### Finding a target mean nearest-neighbour distance among crystals that contain tungsten

Task: which of 12 crystals that contain tungsten has a mean nearest-neighbour distance of 1.83 Å, within 0.02 Å? We calculate the mean nearest-neighbour distance with LDA in SIESTA, one candidate at a time.

For every candidate, the mean atomic mass is known in advance. Here it is.

```
candidate        mean atomic mass (u)
TaWSeS3 (P3m1)                     90
W2MoSiC2 (Amm2)                    86
WMo3Se8 (Imm2)                     92
TaW3Se6S2 (Pm)                    106
TiWC2 (R-3m)                       64
RhW (P4/mmm)                      143
WTeSe (Pm)                        130
WMoTeSe3 (P3m1)                   107
WMoO6 (Pmm2)                       47
W4Se7S (Cm)                       110
ZrWN (P3m1)                        96
W4Te7Se (Pm)                      142
```

Among crystals that contain tungsten, the mean nearest-neighbour distance is mostly larger where the mean atomic mass is higher. This is known from earlier results. We choose candidates with it in mind.

Candidate 1 is ZrWN. We get a mean nearest-neighbour distance of 2.15 Å. Too high. We move to a lower mean atomic mass and choose TiWC2, whose mean atomic mass is 64 u. The result is 2.14 Å. The result is too high. Next comes a crystal with a lower mean atomic mass. We take WMoO6 (47 u) and get 1.82 Å. This matches the target of 1.83 Å. The search ends here.